This section searches 9 crystals that contain fluorine for one with a volume per atom of 24.738 Å³, to within 0.500 Å³. Candidates are calculated one at a time with PBEsol in Quantum ESPRESSO 7.5.

For all candidates the mean atomic mass is available in advance, as shown below.

```
candidate        mean atomic mass (u)
NaAgBrF (R3m)                      57
BaBrF (P4/nmm)                     79
BaSrI2F2 (R-3m)                    86
AgHF2 (R-3m)                       37
CsSbF6 (R-3)                       46
Na2LiF3 (Immm)                     18
BaCdF4 (P4/mmm)                    54
YF3 (ReO3 type)                    36
CuF (rock salt)                    41
```

For crystals that contain fluorine, it is known from earlier results that the mean atomic mass and the volume per atom mostly rise together: those with a higher mean atomic mass tend to have a larger volume per atom. This served as a guide in choosing. The first calculation is made for Na2LiF3 and gives 11.116 Å³. This is too low, so a crystal with a higher mean atomic mass is tried next: NaAgBrF, whose mean atomic mass is 57 u. It gives 18.849 Å³. With the result too low, BaBrF is chosen next for its higher mean atomic mass of 79 u. It gives 24.613 Å³. With this result the search is complete: this crystal is the one that was looked for, and it took three runs to find it.